Selection of a crystal from crystals that contain iron by its formation energy

Which of 11 crystals that contain iron has a formation energy of -0.52 eV/atom, within 0.06 eV/atom? The formation energy is calculated for one candidate at a time, with LDA in GPAW.

The following table lists the candidates together with their mean nearest-neighbour distance, taken from earlier calculations.

```
candidate    structure  mean nearest-neighbour distance (Å)
Cs2TlFeF6        Fm-3m                                2.241
FePb2I6          Fm-3m                                2.761
SrCaFe4As4        Cmmm                                2.441
Fe3Cu       Cu3Au type                                2.452
ZnFeO2           P-6m2                                1.952
Nb4FeSi         P4/mcc                                2.526
FeSi2           P4/mmm                                2.324
Fe2O3             R-3c                                1.852
TiInFeCo         F-43m                                2.558
TiNbMn2Fe2      Cmc2_1                                2.403
FeNi4PdPt2        Pmmm                                2.508
```

In the earlier results for crystals that contain iron, the formation energy was mostly higher for crystals whose mean nearest-neighbour distance is larger. This trend guided the order in which candidates were examined.

The calculation for the first candidate, Fe2O3, yields -1.58 eV/atom. The last value lies below the target. Moving to a larger mean nearest-neighbour distance, FeSi2 (2.324 Å) is calculated, and -0.55 eV/atom is obtained. The target of -0.52 eV/atom is matched within the tolerance by this crystal, and the search was closed after two runs.